Selecting from crystals that contain indium by their densities of states near the Fermi level

The aim of this search is to find which of 13 crystals that contain indium has a density of states near the Fermi level of 0.31 states/eV per atom, within 0.02 states/eV per atom. The density of states near the Fermi level is calculated with PBEsol in SIESTA for one candidate at a time.

Earlier calculations provide the mean nearest-neighbour distance of each candidate, and the table below summarises them.

\begin{tabular}{lrr}
\hline
candidate & structure & mean nearest-neighbour distance (Å) \\
\hline
InNiCuPd & Pmmm & 2.66 \\
In4Au & I4\_1/a & 2.86 \\
Ga2In2Sb3As & R3m & 2.65 \\
In2Pd2Bi & P3m1 & 2.77 \\
In6SiS & P-6m2 & 2.70 \\
In2Ni3Cu & P-6m2 & 2.49 \\
InAuO2 & P6\_3/mmc & 2.09 \\
In3Cu2Sn & Amm2 & 2.83 \\
LiIn2Ru & Heusler & 2.80 \\
InBAsP & Pmm2 & 2.21 \\
InAu2 & I4/mmm & 2.89 \\
La3InC & Pm-3m & 2.81 \\
BeInAs & P6\_3/mmc & 2.54 \\
\hline
\end{tabular}

Earlier results suggest a useful rule for crystals that contain indium: where the mean nearest-neighbour distance is larger, the density of states near the Fermi level is mostly higher as well. The search followed this rule in choosing candidates.

As a starting point, LiIn2Ru is calculated, giving a density of states near the Fermi level of 0.50 states/eV per atom. This is too high, so a crystal with a smaller mean nearest-neighbour distance is tried next: BeInAs, whose mean nearest-neighbour distance is 2.54 Å. It gives 0.23 states/eV per atom. A linear estimate from the two most recent results places the target near a mean nearest-neighbour distance of 2.62 Å. Among the crystals left, Ga2In2Sb3As, with 2.65 Å, is closest and yields 0.03 states/eV per atom. The result for Ga2In2Sb3As moved away from the target, contrary to the rule of thumb, which shows that the mean nearest-neighbour distance is not the only factor. The search nevertheless continues. Since the result lies below the target, the next candidate should have a larger mean nearest-neighbour distance. This is In2Pd2Bi, with 2.77 Å, and its calculation gives 0.41 states/eV per atom. A straight line through the last two results puts the target at a mean nearest-neighbour distance of about 2.74 Å. Of the remaining candidates, In6SiS comes nearest, with 2.70 Å, and it gives 0.39 states/eV per atom. Since the result lies above the target, the next candidate should have a smaller mean nearest-neighbour distance. This is InNiCuPd, with 2.66 Å, and its calculation gives 0.32 states/eV per atom. This value meets the target within the tolerance, so this crystal is the one being looked for.